The task is to find the strain along [1-100] under uniaxial stress that brings the transverse strain of KScO2 (R-3m) to −0.4 %. A deviation of up to 0.1 % is accepted. We use PBEsol in VASP 6.6.1. Only the settings -3, -1.5, +1.5 and +3 % are available for runs.

We start at +3 %. The result is −0.6 %. The value so far is too low. It is known that a crystal that is stretched in one direction usually shrinks across it. The next run therefore used −1.5 % and gave 0.3 %. A linear estimate from the last two runs points to about +2.0 %. We run the closest setting, +1.5 %, and get −0.3 %. The value falls within the tolerance. The search took three runs in all.

All runs described above are listed here in order.

| strain (%) | transverse strain (%) |
|---|---|
| 3 | −0.6 |
| −1.5 | 0.3 |
| 1.5 | −0.3 |